The aim is to find the thickness of a film with (11-20) faces at which GaSb (wurtzite) has an ionisation energy of 4.709 eV, to within 0.020 eV. Calculations were carried out with PBEsol in the unnamed plane-wave code. The available settings are limited to 4.3, 6.5, 8.6 and 10.8 Å.

Starting at 8.6 Å, the calculation returns 4.802 eV.

The result lies too high, and one run alone does not indicate the direction of change. A second calculation at 4.3 Å yields 5.101 eV.

The previous step increased the distance from the target. A run on the other side, at 10.8 Å, gives 4.713 eV.

The tolerance is satisfied with this run, which concludes the search after three runs.

The table below lists each run described above, in the sequence in which it was performed.

| thickness (Å) | ionisation energy (eV) |
|---|---|
| 8.6 | 4.802 |
| 4.3 | 5.101 |
| 10.8 | 4.713 |